## Which of the crystals that contain tin has the wanted minimum direct gap

The task is to find, among 12 crystals that contain tin, one with a minimum direct gap of 0.80 eV, to within 0.10 eV. Each candidate is calculated separately with PBE in CP2K 2026.2. The following table collects the mean nearest-neighbour distance of the candidates from earlier calculations.

| candidate | structure | mean nearest-neighbour distance (Å) |
|---|---|---|
| SnPb2Te2Se | Imm2 | 3.034 |
| Cs2Sn2Br3Cl3 | P-4m2 | 3.120 |
| SnF2 | fluorite | 2.566 |
| Si4GeSnO12 | C2 | 1.660 |
| SiSn3O8 | P2 | 1.924 |
| SnPb2TeSe2 | P-3m1 | 3.116 |
| SiSn | wurtzite | 2.634 |
| SrTiSnPbO6 | R3m | 2.142 |
| Si5SnC6 | P31m | 1.915 |
| SnPb3Te4 | P4/mmm | 3.259 |
| HfTiSn2O6 | Amm2 | 1.989 |
| SiGe2SnO8 | Cmmm | 1.883 |

Within crystals that contain tin, the minimum direct gap has mostly been smaller where the mean nearest-neighbour distance is larger, according to earlier results. This rule, limited to crystals that contain tin, steers the choice of candidates.

First calculated is SrTiSnPbO6, and the result is 2.81 eV. That is too high, so the next candidate has a larger mean nearest-neighbour distance: SnPb2Te2Se, with 3.034 Å. It gives 0.77 eV. With this result the search is complete, and this is the crystal that was looked for.